To find a crystal with a band gap of 0.8 eV (tolerance 0.1 eV) among 12 crystals of 5 elements, we calculated candidates individually with LDA in PySCF. All calculations were performed on structures relaxed beforehand with PBEsol. Known values of the mean atomic mass for all candidates are given in the following table.

| candidate | structure | mean atomic mass (u) |
|---|---|---|
| Cs3Rb3IBr2Cl3 | Cmm2 | 87 |
| La2AuPt3Si2Sn2 | C2 | 135 |
| CsLuScAsC | P4_2mc | 88 |
| Zn2Cu4SiGeSe8 | Amm2 | 70 |
| PtSnTeSeS2 | Pm | 97 |
| CsLuScAsC | P4mm | 88 |
| ZrSi3GeSnN8 | R3m | 34 |
| Ag2HgSiTe3S | Cm | 107 |
| Cu2HgSiTe3S | Cm | 96 |
| BaSrZrSnO6 | Pmmm | 53 |
| Li2HgSiTe3S | Cm | 82 |
| Cs2SnPbBr3Cl3 | Pmmm | 94 |

Earlier results for crystals of 5 elements show that those with a higher mean atomic mass mostly have a smaller band gap, and this trend guided the choice of candidates. With CsLuScAsC (P4mm) as the first candidate, the band gap is 0.6 eV. Being too low, the value calls for a lower mean atomic mass. For Li2HgSiTe3S, with 82 u, the result is 0.7 eV. With this result within the tolerance, the crystal meets the target of 0.8 eV, and no further candidates were examined.